**A target bulk modulus among crystals that contain bromine**

The aim is to find, among 12 crystals that contain bromine, a crystal whose bulk modulus comes to 53.7 GPa within 2.0 GPa. The bulk modulus of one candidate at a time is calculated with PBEsol in VASP 6.6.1.

The table below shows the formation energy of every candidate, as known from earlier calculations.

| candidate | formation energy (eV/atom) |
|---|---|
| K4BrCl3 (R-3m) | −1.948 |
| Ag3BrCl2 (I4/mmm) | −0.401 |
| Mg4AsBr3Cl2 (P-62m) | −1.346 |
| SrCdAsBr (Pmm2) | −0.916 |
| CsPbIBrCl (Pmmm) | −1.356 |
| Au4BrN (P-43m) | 0.567 |
| K2IBr (P4/mmm) | −1.719 |
| LiCuBrCl (Pm) | −1.061 |
| Cs2BrCl (P-3m1) | −1.954 |
| Sn2SbBr (P-6m2) | −0.284 |
| RbGe2AsBr2 (P-6m2) | −0.600 |
| LaSc2S4Br (P4/mmm) | −1.885 |

The choice of candidates followed a trend seen in earlier results for crystals that contain bromine, where a higher formation energy mostly comes with a higher bulk modulus.

The first candidate is LiCuBrCl, which gives 36.3 GPa.

Being below the target, this calls for a higher formation energy. The next candidate is therefore Ag3BrCl2, whose formation energy of −0.401 eV/atom leads to 54.9 GPa.

This crystal is the one that was looked for, and the search stopped here.